Which of 15 crystals that contain lithium has a band gap of 1.63 eV, within 0.10 eV? We calculate the band gap one candidate at a time with PBE in VASP. Here is the mean nearest-neighbour distance of each candidate, taken from earlier calculations.

```
candidate  structure  mean nearest-neighbour distance (Å)
LiMoP2O8      P2_1/c                                 1.59
NaLiV4O8       F-43m                                 1.98
Li6Br3N         I4/m                                 2.15
Li4GaNi5        P4/m                                 2.45
Li6WSiO8          Pm                                 1.80
LiCNO             Cm                                 1.45
LiCuH2         I-42d                                 1.73
Li3In2         P-3m1                                 2.79
LiFeO2        P6_3mc                                 2.07
Li2InFeS4      I-4m2                                 2.48
LiAgB2C2       P-3m1                                 1.92
LiAgF2      P6_3/mmc                                 2.18
Li2TaVO6        P4/m                                 1.99
LiH        rock salt                                 2.00
Li3TlTe3       Pm-3m                                 3.01
```

In crystals that contain lithium, a smaller band gap mostly goes with a larger mean nearest-neighbour distance, according to earlier results. This guides the search.

We calculate LiH first and get 2.97 eV. Since the result is too high, the next candidate has a larger mean nearest-neighbour distance: Li4GaNi5, at 2.45 Å, giving 0.00 eV. Fitting a straight line to the last two results points to about 2.20 Å in mean nearest-neighbour distance. Among those left, LiAgF2 is nearest with 2.18 Å. Its result is 1.67 eV. That matches 1.63 eV. The search ends after three runs.